Locating a wanted mean nearest-neighbour distance among crystals of 5 elements

This section seeks, among 11 crystals of 5 elements, a crystal whose mean nearest-neighbour distance equals 2.5784 Å to within 0.0200 Å, with each candidate calculated in turn using MACE-MPA-0 as implemented in MACE.

Each candidate's mean atomic mass is available beforehand and is given in the following table.

```
candidate        structure  mean atomic mass (u)
K2Na2IClO             I4mm                  43.2
LaYScBiO6               Pm                  57.8
Ca4TaNbAl2O12       I4/mmm                  34.0
MgSc2In2CdO8            Pm                  41.7
Ti2Al6Co2NiCu         Pmm2                  41.5
BaSrScTaO6          P4/nmm                  54.7
Al2Ga2In4Sb3As5       Amm2                  87.0
Li4Hf2WMoO12            C2                  42.8
La2AlPt4Si2Ge       P2_1/m                 121.4
CdCu2SiSeS3             Cm                  55.3
YSc3AlInN6            Pmm2                  37.5
```

Previous results for crystals of 5 elements suggest a common trend: where the mean atomic mass is higher, the mean nearest-neighbour distance is mostly larger as well, and the search draws on this.

The search opens with CdCu2SiSeS3, for which the mean nearest-neighbour distance comes to 2.2762 Å. This falls short of the target, and the search therefore turns to a crystal with a higher mean atomic mass, namely Al2Ga2In4Sb3As5 (87.0 u). Its result is 2.5906 Å. This crystal thus meets the target of 2.5784 Å, which concludes the search.